**A worked search: electron affinity across films with (11-20) faces**

In this example we search 14 films with (11-20) faces for one with an electron affinity of 3.506 eV, within 0.060 eV. Each candidate's electron affinity is calculated in turn with optB88-vdW in CP2K. A separate method, PBE, was used to relax the crystal structures before these calculations were run. Before we begin, it helps to look at the band gap of each candidate, known from earlier calculations.

```
candidate           crystal structure             film  band gap (eV)
Sc3InN4(11-20)                   R-3m            6.5 Å           1.01
Ga2PN(11-20)                      R3m            7.1 Å           0.90
AlGaB2N4(11-20)                  P3m1            5.8 Å           2.01
HfAlN2F(11-20)                  P-6m2            8.3 Å           0.43
Al3As2P(11-20)                   P3m1            6.0 Å           0.43
AlGa4As5(11-20)                   R3m            6.1 Å           0.40
Al4GaSbAs4(11-20)                 R3m            6.2 Å           0.30
Ge4SnC(11-20)                    P3m1            3.9 Å           0.29
SiGe3(11-20)                     P3m1  6.0 Å, H-capped           1.97
NaYS2(11-20)                     R-3m            4.0 Å           3.02
Cu3AuSO(11-20)                    R3m            6.6 Å           0.98
Cd2TeSe(11-20)                   P3m1            4.5 Å           2.15
Al3Ga2SbAs4(11-20)                R3m            6.2 Å           0.31
B2PN(11-20)                       R3m            7.3 Å           0.41
```

In earlier results for films with (11-20) faces, the band gap and the electron affinity mostly move in opposite directions, with a larger band gap going with a smaller electron affinity. This tells us which candidate to pick.

First, Sc3InN4(11-20): the calculation gives 3.358 eV. The result is below the target, so the next candidate should have a smaller band gap. We choose Ga2PN(11-20), with 0.90 eV, and get 4.639 eV. The result is above the target, so the next candidate should have a larger band gap. We choose Cu3AuSO(11-20), with 0.98 eV, and get 4.502 eV. Let us take stock after three runs. The results and the rule we followed both point to band gap between 0.98 eV and 1.01 eV for the crystal we are looking for. Unfortunately, no untried candidate lies in that window, and so we stop. For the record, Sc3InN4(11-20) came closest, with 3.358 eV.